The task was to find a crystal with an ionisation energy of 6.535 eV, within 0.090 eV, among 11 films that contain nitrogen. Calculations used PBE in VASP, one crystal after another. Each candidate had a mean nearest-neighbour distance from previous calculations. These values are listed below.

<table>
<tr><th>candidate</th><th>crystal structure</th><th>film</th><th>mean nearest-neighbour distance (Å)</th></tr>
<tr><td>ScInN2(010)</td><td>Pmmn</td><td>9.2 Å</td><td>2.2534</td></tr>
<tr><td>LiYNCl(11-20)</td><td>R3m</td><td>3.5 Å</td><td>2.1306</td></tr>
<tr><td>Ta3N5(001)</td><td>Cmcm</td><td>10.3 Å</td><td>1.9601</td></tr>
<tr><td>ScAlN2(110)</td><td>P4/mmm</td><td>8.6 Å</td><td>2.0784</td></tr>
<tr><td>ScN(001)</td><td>rock salt</td><td>6.8 Å</td><td>2.2035</td></tr>
<tr><td>MgAl2N2(11-20)</td><td>R-3m</td><td>7.6 Å</td><td>1.9285</td></tr>
<tr><td>Sc3Al2BN6(11-20)</td><td>–</td><td>9 Å, B at the surface</td><td>1.8945</td></tr>
<tr><td>Ga2InN3(010)</td><td>Imm2</td><td>15.0 Å</td><td>1.9760</td></tr>
<tr><td>AlN(0001)</td><td>P6_3/mmc</td><td>10.4 Å</td><td>1.9133</td></tr>
<tr><td>Al2PN(11-20)</td><td>P3m1</td><td>10.5 Å</td><td>1.9890</td></tr>
<tr><td>BN(11-20)</td><td>wurtzite</td><td>5.1 Å</td><td>1.4666</td></tr>
</table>

Earlier results for films that contain nitrogen showed a pattern. Those with a larger mean nearest-neighbour distance mostly had a lower ionisation energy. This guided the choice.

A first calculation on AlN(0001) gave an ionisation energy of 5.340 eV.

That was too low. So a crystal with a smaller mean nearest-neighbour distance came next: BN(11-20), with 1.4666 Å. It gave 6.563 eV.

This crystal met the target of 6.535 eV. The search ended.